**Finding the share of Zn replaced by Mg that gives ZnCl2 (Pna2_1) a chosen band gap**

Here the share of Zn replaced by Mg serves as the setting to be tuned. The goal is a band gap of 4.121 eV for ZnCl2 (Pna2_1), within 0.050 eV, as calculated with PBEsol in VASP. Only the settings 0, 25, 50, 75 and 100 % are accessible in the calculations.

The first run, at 100 %, gives 5.112 eV. The first run was made at an extreme setting. Its result was too high. This left only the settings on one side as candidates. The next choice was 75 %, which gave 4.832 eV. A straight line through the last two runs reaches the target at about 12 %. The nearest available setting is 0 %, which gives 4.019 eV. The target lies between the results at 0 % and 75 %. The next run is therefore at 50 %, between the two. It gives 4.592 eV. Since the results at 0 % and 50 % bracket the target, 25 % is chosen next. It yields 4.265 eV. The search ends without a setting that meets the target. The results for the neighbouring settings 0 % and 25 % enclose the target of 4.121 eV. Both lie outside the tolerance. The better of the two is 0 %, which gives 4.019 eV. Interpolating linearly between them gives about 10 % for the target.